Among 8 crystals of space group Fmm2, the search looks for one with a degree of spin polarisation near the Fermi level of 32 % (within 3 %). Each candidate is calculated separately with PBEsol in VASP.

The table below lists the mean atomic mass of each candidate, which was known before the search began.

| candidate | mean atomic mass (u) |
|---|---|
| Na2OsBr3Cl3 | 64.7 |
| K2OsBr3Cl3 | 68.3 |
| Cs2OsBr3Cl3 | 89.1 |
| Fe2CoNiB2 | 41.8 |
| MnFeCo2Ni | 57.5 |
| Ca2V2S3O3 | 32.6 |
| Rb2OsBr3Cl3 | 78.6 |
| CoNi2PtB2 | 65.5 |

The choice of candidates is guided by earlier results for crystals of space group Fmm2. In these, a higher mean atomic mass has mostly come with a higher degree of spin polarisation near the Fermi level.

For the first candidate, Cs2OsBr3Cl3, the calculation gives 100 %. Too high, so the next choice is Na2OsBr3Cl3, whose mean atomic mass is lower (64.7 u). The result is 96 %. The last result is too high, so a crystal with a lower mean atomic mass is next: Fe2CoNiB2, whose mean atomic mass is 41.8 u. It gives 30 %. The search stops here, since this crystal is the one that was looked for.